Here the strain along [111] under uniaxial stress serves as the setting to be tuned. The goal is a volume per atom of 12.18 Å³ for AlNi (CsCl type), within 0.01 Å³, as calculated with PW91 in GPAW 26.7.0. The search is restricted to -2, -1, 0, +1 and +2 %, since runs are possible at these settings alone.

The initial setting is 0 %. It gives 12.10 Å³. The last result was too low. The correction follows from the fact that stretching a crystal usually gives it more volume. The next run was made at +2 %. This gave 12.24 Å³. A straight line through the last two runs reaches the target at about +1.1 %. The nearest available setting is +1 %, which gives 12.17 Å³. The result meets the target of 12.18 Å³ within the tolerance. No further run is needed, and the search ends after three runs.